**Finding the biaxial strain in the (0001) plane at which GaS (P6_3/mmc) reaches a given density**

We want to find the biaxial strain in the (0001) plane that brings the density of GaS (P6_3/mmc) to 3.944 g/cm³, with a tolerance of 0.009 g/cm³, using PBE+D3(BJ) calculations in GPAW 26.7.0. The setting cannot be varied freely here, because results can be obtained at -2.25, -1.5, -0.75 and 0 % and at no other values.

At 0 %, the starting point, the result is 3.884 g/cm³. So far the value is too low. Since stretching a crystal usually lowers its density, the next setting should lie on the side that corrects this, and we therefore try -0.75 %, which gives 3.927 g/cm³. The last step went the right way but not far enough, so we continue further to -2.25 %. This gives 4.018 g/cm³. Since the target falls between the values at -2.25 % and -0.75 %, we try -1.5 %, a setting in between, and obtain 3.972 g/cm³. The settings -1.5 % and -0.75 % are neighbours among those available, and the target of 3.944 g/cm³ lies between their results, yet neither result falls within the tolerance. The closer of the two is -0.75 %, with 3.927 g/cm³. A straight line drawn between the two results would reach the target at about -1.03 %.